**Control of the mean nearest-neighbour distance of CrBe2 (P6_3/mmc) through the biaxial strain in the (10-10) plane**

To find the biaxial strain in the (10-10) plane that gives CrBe2 (P6_3/mmc) a mean nearest-neighbour distance of 2.1996 Å within 0.0020 Å, I ran a series of MACE-MPA-0 calculations with MACE. I could run the calculations only at the following settings: -2.4, -1.6, -0.8 and 0 %.

I began at −0.8 %, which gave 2.1878 Å. It is known that stretching a crystal usually moves its atoms apart. Because the current value was too low, this pointed to 0 % as the next setting, and the run there gave 2.1997 Å. This is within the tolerance, so the search ended there after two runs. Between the runs, the value of 2.1996 Å would be met exactly at roughly −0.007 %.